# Searching over the strain along [001] under uniaxial stress for a wanted uniaxial stress in VGa3 (Pm-3n)

The target for VGa3 (Pm-3n) is a uniaxial stress of −1.76 GPa, within 0.20 GPa. The setting to find is the strain along [001] under uniaxial stress, and PET-OMat-S calculations in UPET are used for it. Keep in mind that runs are restricted to -1.6, -0.8, +0.8 and +1.6 %.

A first run at −0.8 % comes out at −1.10 GPa. The value so far is too high. Since more stretching needs more tensile stress, the next setting to try is −1.6 %. It gives −2.28 GPa. Between −1.6 % and −0.8 % there are no other settings, and the target of −1.76 GPa lies between their results. Neither result is within the tolerance, so no setting fits. The best we have is −1.6 %, giving −2.28 GPa. A linear estimate places the target near −1.25 %.